There are 10 crystals of space group P-3m1 that contain bismuth to choose from. The target is a Debye temperature of 219.55 K, with a tolerance of 9.00 K. The candidates are calculated one after another with MACE-MPA-0 in MACE. Earlier calculations provide the mean nearest-neighbour distance of all candidates. These values are listed below.

```
candidate,mean nearest-neighbour distance (Å)
Ni4Bi3Sb,2.66
ZnNiBi2,2.70
BaSrMg4Bi4,3.08
GaCu2BiO4,1.94
GaAu2BiO4,2.10
ScAl2BiO6,1.95
NiRuBi2,2.74
LaIn2BiO6,2.20
Bi2SbTe2S,3.06
Ga2InBiO6,2.03
```

Earlier results for crystals of space group P-3m1 that contain bismuth show a trend. Those with a larger mean nearest-neighbour distance mostly have a lower Debye temperature. We use this to guide the choice. First, GaCu2BiO4 is calculated. The result is 246.59 K. Since the value is too high, the search moves to a larger mean nearest-neighbour distance. The next candidate is Ga2InBiO6, with 2.03 Å. It gives 410.05 K. The result for Ga2InBiO6 moved away from the target, against the rule of thumb. So the mean nearest-neighbour distance is not all that counts. The search continues. Since the value is too high, the search moves to a larger mean nearest-neighbour distance. The next candidate is NiRuBi2, with 2.74 Å. It gives 213.92 K. The target of 219.55 K is met within the tolerance. The search over crystals took three runs.